Which biaxial strain in the (0001) plane gives Mg2Zn5CdO8 (R3m) the density we want?

I want the density of Mg2Zn5CdO8 (R3m) to come to 4.90 g/cm³, within 0.01 g/cm³, and I search for the biaxial strain in the (0001) plane that achieves this with PBE calculations in Quantum ESPRESSO 7.5. For this exercise, runs are possible at -0.75, 0, +0.75 and +1.5 % only.

My first run, at 0 %, gives 4.99 g/cm³. The current result is too high. I use the fact that stretching a crystal usually lowers its density to choose the side, and run +1.5 %. The result is 4.90 g/cm³. That is close enough to 4.90 g/cm³, and the search ends.